The task is to find the strain along [0001] under uniaxial stress for which the volume per atom of BaLiBi (P-62m) equals 34.240 Å³, allowing 0.020 Å³. Runs are done with PBE+D3 in CP2K 2026.2. We are restricted to -1, 0, +1 and +2 %. Any other setting cannot be run.

Run 1, at −1 %, gives 33.876 Å³. As the value is too low and stretching a crystal usually gives it more volume, the search moves to +1 %. This gives 34.115 Å³.

From a linear estimate the target lies at about +2.0 %. The run at +2 %, as near as is available, gives 34.241 Å³. This is close enough to 34.240 Å³, so the search ends here, after three runs.